Our target is a mean nearest-neighbour distance of 2.5917 Å for RuGe (CsCl type), within 0.0010 Å. We vary the strain along [001] under uniaxial stress and calculate each setting with PBEsol in VASP. At present the workflow accepts just the settings -2.4, -1.2, 0, +1.2 and +2.4 %.

We begin with a run at 0 %, which gives 2.5971 Å.

The result so far is too high. Since stretching a crystal usually moves its atoms apart, the search moves to -2.4 %, which gives 2.5868 Å.

A straight line through the last two runs reaches the target at about -1.3 %. The nearest available setting is -1.2 %, and it gives 2.5919 Å.

This is within the tolerance, so the search ends.